# Search for the biaxial strain in the (100) plane that sets the mean nearest-neighbour distance of W2MoO9 (Cmmm)

The aim is to find the biaxial strain in the (100) plane at which W2MoO9 (Cmmm) has a mean nearest-neighbour distance of 1.9377 Å, within 0.0010 Å. The mean nearest-neighbour distance is calculated with MACE-MPA-0 in MACE 0.3.16. Calculations are available only at -0.8, 0, +0.8 and +1.6 %.

The first run, at 0 %, gives 1.9280 Å. It is known that stretching a crystal usually moves its atoms apart. With the value so far too low, the search moves to +1.6 %, which yields 1.9408 Å. With the target bracketed by the runs at 0 % and +1.6 %, the next setting is +0.8 %, which gives 1.9348 Å. None of the available settings gives a result within the tolerance. The target 1.9377 Å lies between the results of the neighbours +0.8 % and +1.6 %. The closer one is +0.8 %, at 1.9348 Å. A linear estimate places the target at about +1.19 %.